Runs with r2SCAN in the unnamed plane-wave code are used to find the pressure at which Cu3SbS4 (I-42m) reaches a density of 4.962 g/cm³. A deviation of up to 0.030 g/cm³ is accepted. Calculations are available only at 0, 4, 8 and 12 GPa.

The first run is at 0 GPa. It gives 4.725 g/cm³. A result that is too low calls for a change of setting. The change is chosen because pressure raises the density. 8 GPa is taken next. It yields 5.141 g/cm³. The last two runs define a straight line. It meets the target at about 4.6 GPa. The next run is at 4 GPa, the nearest available setting, and gives 4.949 g/cm³. This is within the tolerance. The search ends here.

The runs described above are listed below in the order in which they were made.

```
pressure (GPa),density (g/cm³)
0,4.725
8,5.141
4,4.949
```